Which of 14 crystals that contain hafnium has a bulk modulus of 235 GPa, within 5 GPa? The bulk modulus is calculated for one candidate at a time with PET-MAD-S 1.6 in UPET 0.3.1.

Earlier calculations provide the volume per atom for every candidate, as shown below.

| candidate | structure | volume per atom (Å³) |
|---|---|---|
| Zr3HfC2N2 | Cm | 12.473 |
| Zr2HfTiN4 | Pmm2 | 11.442 |
| SrHfBr2 | P-3m1 | 24.782 |
| HfTaC2 | P-4m2 | 14.850 |
| Ba2HfPbO6 | P4/mmm | 15.192 |
| HfNbV4 | R-3m | 15.780 |
| Hf2TiC3 | P-3m1 | 11.754 |
| HfTiN2 | P4/mmm | 10.706 |
| Zr3HfNb4N8 | P-6m2 | 11.252 |
| Zr5Hf3Si8 | Pm | 17.410 |
| Hf5SnC6 | P-62m | 14.973 |
| HfVRe | Imma | 16.526 |
| Hf7Nb2 | P-6m2 | 21.111 |
| Zr2HfTa2N5 | R-3m | 11.438 |

Among crystals that contain hafnium, a larger volume per atom has mostly gone with a lower bulk modulus in earlier results. The choice of candidates follows this rule. The first candidate, Hf7Nb2, gives a bulk modulus of 104 GPa. Too low, so the search turns to a smaller volume per atom, choosing Zr3HfC2N2 (12.473 Å³), which gives 222 GPa. From the last two results, a linear estimate gives a volume per atom of about 11.521 Å³. The closest candidate left is Zr2HfTiN4 (11.442 Å³), which gives 238 GPa. This crystal meets the criterion, and the search concludes after three runs.